# A target minimum direct gap among crystals that contain aluminium

The question is which of 11 crystals that contain aluminium has a minimum direct gap of 0.669 eV, within 0.100 eV. We calculate the minimum direct gap one candidate at a time, with PBEsol in CP2K. The crystal structures were relaxed beforehand with r2SCAN. The mean atomic mass is already known for each candidate, as listed below.

```
candidate         mean atomic mass (u)
LuYAl2O6 (Imm2)                     41
Al3In5N8 (C2/m)                     48
ScAlO3 (Imma)                       24
Al5B2N7 (R3m)                       18
Al5B2P7 (R3m)                       27
LiHf2AlO6 (Pmm2)                    49
ScAlN2 (I-42d)                      25
Al5B2As7 (R3m)                      49
Al2In3As5 (R3m)                     77
AlGa2In2P5 (R3m)                    55
Al3In2P5 (R3m)                      47
```

Among crystals that contain aluminium, a higher mean atomic mass has mostly gone with a smaller minimum direct gap in earlier results. We use this to decide which candidate to try.

The search begins with Al5B2P7, whose minimum direct gap turns out to be 1.219 eV.

Since the value is too high, we pick a candidate with a higher mean atomic mass. That is LuYAl2O6, at 41 u, which yields 4.430 eV.

LuYAl2O6 did not behave as the rule of thumb predicts, since its result moved away from the target. So the mean atomic mass is not everything, and we continue. We are above the target, so we move to a higher mean atomic mass and take Al2In3As5 (77 u). The result is 0.149 eV.

The value falls short, so we go to AlGa2In2P5, whose mean atomic mass of 55 u is lower. We obtain 0.666 eV.

This is the crystal we were looking for, and the search ends here.